Tuning the shear strain between [110] and [001] to reach a chosen minimum direct gap for GaN (zinc blende)

The exercise asked at which shear strain between [110] and [001] the minimum direct gap of GaN (zinc blende) reached 1.62 eV, within 0.01 eV. Calculations with PBEsol+D3(BJ) in the unnamed plane-wave code were used to answer it. Calculations were limited to the settings 0, +1.5, +3 and +4.5 %.

Starting at 0 %, we found 1.81 eV. With the first run at the end of the available range and its result too high, every remaining candidate lay on one side. We took +1.5 % next and obtained 1.75 eV. Drawing a straight line through the last two results, we estimated the target at about +4.7 %. We ran at +4.5 %, the nearest available setting, and obtained 1.62 eV. The value was within the tolerance of the target, which ended the search.

For reference, the runs were tabulated as follows, in the sequence in which they were performed.

```
strain (%)	minimum direct gap (eV)
0	1.81
1.5	1.75
4.5	1.62
```